# Adjusting pressure to reach a set lattice parameter b in LiLaCdP2 (Pmmm)

This search looked for the pressure that brought the lattice parameter b of LiLaCdP2 (Pmmm) to 4.2109 Å, with a tolerance of 0.0040 Å, using MACE-MPA-0 in MACE. The set of settings at which runs could be made was restricted to 0, 2.5, 5 and 10 GPa.

The first run, at 0 GPa, gave 4.2550 Å. Because pressure usually shortens the lattice parameters, a result that was too high indicated which side to search next. The workflow ran 2.5 GPa and obtained 4.2275 Å. Following a straight line through the last two points, the target was expected at about 4.0 GPa. The next run, at 5 GPa, gave 4.2113 Å. This was within the tolerance of the target, and the search ended after three runs.